Searching crystals of space group Pm for a target minimum direct gap

Among 9 crystals of space group Pm, we look for a minimum direct gap of 1.64 eV within 0.04 eV. Candidates are run one after another with revTPSS in VASP. Before these calculations, the crystal structures were relaxed with PBE.

Known values of mean atomic mass for all candidates:

```
candidate    mean atomic mass (u)
Hf3Si3N8                    52.27
Ti3Si3N8                    24.28
Zr3Si3N8                    33.57
BaCa7Zn4S12                 44.34
Si3Ge3N8                    29.59
BaZn4Pb7S12                 93.08
SiGe2Sn3N8                  45.82
YAlGa2N4                    38.92
ScAl2BN4                    20.72
```

Among crystals of space group Pm, a higher mean atomic mass has mostly gone with a smaller minimum direct gap in earlier results, and the search uses this as a guide.

Starting from ScAl2BN4, the calculated minimum direct gap is 2.56 eV. Above target, so we choose a higher mean atomic mass. Hf3Si3N8 (52.27 u) gives 2.26 eV. Too high. Moving to a higher mean atomic mass, we try BaZn4Pb7S12 (93.08 u) and get 1.64 eV. With 1.64 eV, BaZn4Pb7S12 reaches the target of 1.64 eV. This took three runs.